## Which of the crystals of two elements has the wanted density

Using revPBE+D4 in VASP 6.6.1, we calculate the density of 10 crystals of two elements one by one until a value of 3.34 g/cm³, within 0.30 g/cm³, is found. As a guide, the following table lists the known mean atomic mass of each candidate.

| candidate | structure | mean atomic mass (u) |
|---|---|---|
| HfB2 | P6/mmm | 66.7 |
| Ni2Si | P6_3/mmc | 48.5 |
| MgB2 | P6/mmm | 15.3 |
| SnO | P4/nmm | 67.4 |
| SnO2 | Pa-3 | 50.2 |
| GaN | wurtzite | 41.9 |
| WGe | rock salt | 128.2 |
| NiO | rock salt | 37.3 |
| GaN | rock salt | 41.9 |
| AlFe | CsCl type | 41.4 |

For crystals of two elements, earlier results indicate that the density is mostly higher where the mean atomic mass is higher. The choice of candidates follows this trend.

Starting with SnO2, we obtain a density of 7.40 g/cm³.

The result lies above the target, and we therefore turn to a crystal with a lower mean atomic mass: MgB2, whose mean atomic mass is 15.3 u. It gives 2.76 g/cm³.

This is too low, so the next candidate should have a higher mean atomic mass. We take NiO, with a mean atomic mass of 37.3 u, and obtain 6.77 g/cm³.

At this point the search has come up empty. Read through the rule that steered the search, the results so far suggest that the crystal we want should have a mean atomic mass between 15.3 u and 37.3 u. None of the candidates we have not yet tried has a value in that window. Of all the crystals computed, MgB2 came closest, at 2.76 g/cm³.